Which of 12 films that contain mercury has an ionisation energy of 5.587 eV, within 0.040 eV, is determined by calculating the ionisation energy for one candidate at a time with r2SCAN in VASP. Before these calculations, the structures were relaxed with PBEsol. For each candidate, the band gap has been obtained in earlier calculations. The values are as follows.

\begin{tabular}{lrrr}
\hline
candidate & crystal structure & film & band gap (eV) \\
\hline
Hg2SeS(110) & – & 9 Å, S at the surface & 0.811 \\
Zn2Hg2TeS3(11-20) & – & 8 Å, Te at the surface & 1.829 \\
Zn2CdHgS4(010) & Cm & 9.9 Å & 2.030 \\
CdHg2Te2S(010) & – & 14 Å, S at the surface & 0.424 \\
Hg2TeSe(110) & – & 9 Å, Te at the surface & 0.720 \\
HgTe(10-10) & wurtzite & 16.0 Å & 0.438 \\
CdHg2Te2Se(010) & – & 14 Å, Se at the surface & 0.653 \\
ZnHgS2(11-20) & – & 8 Å, S at the surface & 1.780 \\
K4HgP2(11-20) & R-3m & 14.0 Å & 0.859 \\
Mg2HgSi3N6(110) & – & 10 Å, Hg at the surface & 2.488 \\
ZnCdHgSe3(11-20) & P3m1 & 10.5 Å & 1.352 \\
Ga2HgSe2(010) & C2/m & 9.3 Å & 1.145 \\
\hline
\end{tabular}

For films that contain mercury, earlier results indicate that the ionisation energy is mostly higher where the band gap is larger. Candidates are chosen accordingly. The first candidate is ZnHgS2(11-20), with a calculated ionisation energy of 6.094 eV. A smaller band gap is sought because the last value is too high. The candidate ZnCdHgSe3(11-20) (1.352 eV) is taken and gives 5.773 eV. A straight line through the last two results puts the target at a band gap of about 1.104 eV. Of the remaining candidates, Ga2HgSe2(010) comes nearest (1.145 eV) and gives 5.186 eV. From the results so far and the rule guiding the search, a band gap between 1.145 eV and 1.352 eV is indicated for the wanted crystal. No untried candidate falls in this range, and the search is ended after three runs. The closest result was obtained for ZnCdHgSe3(11-20), with 5.773 eV.